This record addresses the following question: which of 13 crystals that contain scandium has an effective hole mass of 1.49 mₑ, within 0.06 mₑ? The effective hole mass is calculated for one candidate at a time with PBE in CP2K. For reference, the band gaps of the candidates, taken from earlier calculations, are as follows.

| candidate | band gap (eV) |
|---|---|
| Y3Sc2Al6InN12 (P31m) | 2.023 |
| YSc3GaN5 (Cm) | 0.536 |
| ScAlInAs3 (Imm2) | 0.832 |
| K2LaScTe4 (C2/m) | 1.064 |
| LaScO3 (P2/m) | 2.745 |
| LuScAl2O6 (P-3m1) | 3.810 |
| ScGa3In4N8 (Pm) | 0.437 |
| YScTa2O8 (P2) | 4.191 |
| NaSc2NbO6 (P4mm) | 1.900 |
| ScAlGaN3 (Cmmm) | 0.399 |
| YScAl2N4 (Cmmm) | 0.831 |
| ScFeO3 (R32) | 0.369 |
| YScGaN3 (Imm2) | 0.983 |

In earlier results for crystals that contain scandium, the effective hole mass was mostly larger when the band gap was larger. This tendency is used to select among the candidates.

The first calculation, for ScGa3In4N8, yields 0.26 mₑ. This result is too low. A crystal with a larger band gap is therefore next. This is LaScO3, with a band gap of 2.745 eV. It gives 1.53 mₑ. This crystal is the one that was sought, and the search ends here.